# Adjusting pressure to set the lattice parameter b of Zr4HfO10 (Immm)

The aim is to find the pressure at which the lattice parameter b of Zr4HfO10 (Immm) equals 5.0668 Å to within 0.0040 Å. Calculations were performed with r2SCAN in the unnamed plane-wave code. Within this data set, the setting takes the values 0, 3, 6 and 12 GPa only.

The search starts at 0 GPa, with a result of 5.0831 Å. The result is too high. The side of the next step is fixed by the fact that pressure usually shortens the lattice parameters, and the run at 6 GPa gave 5.0459 Å. A linear estimate based on the last two runs gives about 2.6 GPa. Of the available settings, 3 GPa is closest. It yields 5.0641 Å. This value lies within the tolerance of the target, and the search stops here.

The runs described above are listed below in the order in which they were performed.

| pressure (GPa) | b (Å) |
|---|---|
| 0 | 5.0831 |
| 6 | 5.0459 |
| 3 | 5.0641 |